For 11 films that contain tungsten, the question is which one has a density of states near the Fermi level of 0.93 states/eV per atom, give or take 0.03 states/eV per atom. The density of states near the Fermi level of each candidate is calculated in turn with PBE in VASP. The table below lists the mean nearest-neighbour distance of each candidate, taken from earlier calculations.

| candidate | crystal structure | film | mean nearest-neighbour distance (Å) |
|---|---|---|---|
| AlWCN(11-20) | P3m1 | 6.2 Å | 1.92 |
| Nb3W(110) | Fm-3m | 4.6 Å | 2.66 |
| NbW(010) | Cmme | 9.1 Å | 2.74 |
| WC(10-10) | NiAs type | 10.1 Å | 2.17 |
| Ta2W7(001) | – | 14 Å, Ta at the surface | 2.74 |
| ZrHfWN3(010) | Imm2 | 4.5 Å | 2.17 |
| WMoC(001) | P2_1/c | 12.2 Å | 2.09 |
| TaW2Mo2(010) | Fmm2 | 4.5 Å | 2.60 |
| WSiC2(11-20) | R3m | 4.7 Å | 1.88 |
| WN(11-20) | WC type | 4.3 Å | 2.11 |
| TiWN(11-20) | P3m1 | 7.5 Å | 2.04 |

Among films that contain tungsten, a larger mean nearest-neighbour distance has mostly gone with a higher density of states near the Fermi level in earlier results, and the search uses this as a guide.

For WN(11-20), the first candidate, the result is 0.67 states/eV per atom.

With the result too low, WC(10-10) follows, having a larger mean nearest-neighbour distance of 2.17 Å. It gives 0.35 states/eV per atom.

This does not fit the rule of thumb: the result for WC(10-10) is further from the target, showing that mean nearest-neighbour distance alone does not settle it. The search continues. With the result too low, NbW(010) follows, having a larger mean nearest-neighbour distance of 2.74 Å. It gives 0.93 states/eV per atom.

This is the crystal that was looked for, so the search ends here.